The aim is to find the strain along [0001] under uniaxial stress at which the minimum direct gap of Al3Ga2InN6 (P3m1) reaches 1.216 eV, within 0.010 eV. Calculations with PBE in GPAW are used to answer this. The crystal structures were relaxed beforehand with PBEsol. Runs can be carried out at -3, -2, -1 and 0 %, and at no other settings.

The first run, at -1 %, gives 1.294 eV. With the result above the target and no direction yet known, a second run at -3 % is needed. It gives 1.425 eV. Drawing a straight line through the two most recent results puts the target near +0.2 %. The closest setting that can be used, 0 %, yields 1.216 eV. The result is close enough to the target value of 1.216 eV, so the search ends after three runs.